At which thickness of a film with (010) faces does the ionisation energy of Bi2O3 (P2_1/c) come to 5.281 eV, within 0.001 eV? I tried to answer this with rSCAN calculations in VASP. The atomic positions and cells had been relaxed with PBEsol before I ran these calculations. The settings available to me were limited to 4, 8.1, 12.1 and 16.2 Å.

At 16.2 Å, the result is 5.278 eV. Because I had started at an extreme setting and fallen short, there was only one direction left to go. I moved to 8.1 Å and obtained 5.315 eV.

The target lies between the results at 8.1 Å and 16.2 Å, so I tried 12.1 Å, which lies between them. It gives 5.281 eV. This is within the tolerance, so the search is over.